Searching over the share of Sc replaced by Al to reach a target band gap for YSc4N5 (Immm)

In this example we wanted to know at which share of Sc replaced by Al the band gap of YSc4N5 (Immm) reached 0.32 eV, within 0.06 eV. We answered this with PBE calculations in Quantum ESPRESSO 7.5. We could only run calculations at 25, 50, 75 and 100 %, so we limited the search to these settings.

We started at 100 % and got 1.60 eV. We had started at one end of the range, and the result there was already too high. Because no setting lay further out on that side, the search could only continue in the other direction. The next run used 75 % and returned 1.09 eV.

The direction was right and the step too small. A run further on, at 50 %, gave 0.60 eV. Using a linear estimate from the last two runs, we expected the target at about 36 %. The run at 25 %, the nearest available setting, gave 0.31 eV. That was close enough, and the search ended here.

The table below lists all the runs described above, in the order in which they were made.

```
share replaced (%)	band gap (eV)
100	1.60
75	1.09
50	0.60
25	0.31
```